At which biaxial strain in the (0001) plane does the density of ZnTe (wurtzite) come to 5.88 g/cm³, within 0.01 g/cm³? Calculations with Stillinger-Weber in LAMMPS 22 Jul 2025 answer the question. Runs exist only at the following settings: -3.6, -2.4, -1.2 and 0 %.

The search begins at 0 %, which gives 5.64 g/cm³. So far the result is too low. Because stretching a crystal usually lowers its density, the next run uses −1.2 % and obtains 5.72 g/cm³. A straight line through the last two runs reaches the target at about −3.6 %. The nearest available setting is −3.6 %, which gives 5.88 g/cm³. This value falls within the tolerance of the target, so the search ends here after three runs.